**How the strain along [0001] under uniaxial stress controls the volume per atom of CoNi4Si10 (R-3m)**

The question is this. At which strain along [0001] under uniaxial stress does the volume per atom of CoNi4Si10 (R-3m) reach 13.16 Å³, within 0.01 Å³? Calculations with PBE in Quantum ESPRESSO will answer it. Only the settings -1.5, -0.75, 0, +0.75 and +1.5 % can be computed. Values between them are not available.

The first setting is 0 %. It gives 13.25 Å³. So far the result is too high. It is known that stretching a crystal usually gives it more volume. The search therefore moves to -1.5 %. The value there is 13.16 Å³. The target of 13.16 Å³ is thus met. The search required two runs.